For 14 crystals that contain germanium, the minimum direct gap is calculated with r2SCAN+rVV10 in VASP, candidate by candidate, until one reaches 2.101 eV within 0.100 eV. These calculations start from structures relaxed with another method, r2SCAN.

Each candidate's mean atomic mass is available in advance and appears in the table below.

```
candidate,structure,mean atomic mass (u)
Ge5SnN8,R-3m,42.42
ZrGeO4,Cmmm,37.98
Ge2SeS,P4/nmm,64.07
ZrHfGeO6,P3m1,48.70
Zr2HfGeO8,Amm2,46.80
Ca2CdGeO5,Pmm2,38.35
Ru4Si3Ge,R3,70.15
Zr3GeO8,Pmmm,39.52
ZnCdSiGeO6,R3,37.45
BeGeAs2,I-42d,57.87
Si5Ge7,Cm,54.07
MgGe2SnN4,Cm,43.04
HfSi2GeO8,P3m1,36.27
ZrGeO4,P2_1/c,37.98
```

The choice of candidate follows a trend from earlier results for crystals that contain germanium: where the mean atomic mass is higher, the minimum direct gap is mostly smaller.

For Ru4Si3Ge, the first candidate, the result is 0.360 eV.

Too low. The next candidate, Si5Ge7, has a lower mean atomic mass of 54.07 u and gives 0.591 eV.

With the value too low, Zr3GeO8 follows, with a lower mean atomic mass of 39.52 u. It yields 1.918 eV.

The last two results define a straight line that meets the target at a mean atomic mass of about 37.51 u. The nearest remaining candidate, ZnCdSiGeO6 at 37.45 u, yields 3.335 eV.

Drawing a straight line through the last two results places the target near a mean atomic mass of 39.25 u. Next is Ca2CdGeO5 (38.35 u), which gives 2.159 eV.

This crystal is the one that was looked for, and the search ends after five runs.